The question now is which of 12 crystals that contain selenium has a density of 7.6 g/cm³, to within 0.2 g/cm³. I calculate the density with PET-MAD-S 1.6+D3(BJ) in UPET, one candidate at a time.

The table below lists the mean atomic mass of each candidate, which is already known.

```
candidate	mean atomic mass (u)
GaInAg2Se4 (I-4)	89.52
AlSe (P-6m2)	52.98
Cd3HgSe4 (Pm)	106.71
Hf3TiSe8 (C2/m)	101.26
WMoSe4 (Pmma)	99.28
ZrHfSe2S2 (Cm)	81.96
Sn4Se5S3 (P3m1)	80.49
Hg2SeS (P-4m2)	128.05
Al2SeS (P3m1)	41.25
MgCd4Se4S (Imm2)	82.19
Ga4TeSe2S (R3m)	74.56
AlGaSe3 (R3c)	66.72
```

Within crystals that contain selenium, earlier results point to a trend: the mean atomic mass and the density mostly increase together. I choose the next candidate with this in mind.

I start with Ga4TeSe2S, whose density comes out at 5.0 g/cm³. The value falls short, so I look for a higher mean atomic mass and pick Cd3HgSe4, at 106.71 u. Its result is 6.2 g/cm³. Since the value lies below the target, I choose a crystal with a higher mean atomic mass. This is Hg2SeS (128.05 u), which gives 7.7 g/cm³. That meets the target 7.6 g/cm³ within the tolerance, so the search ends with this crystal.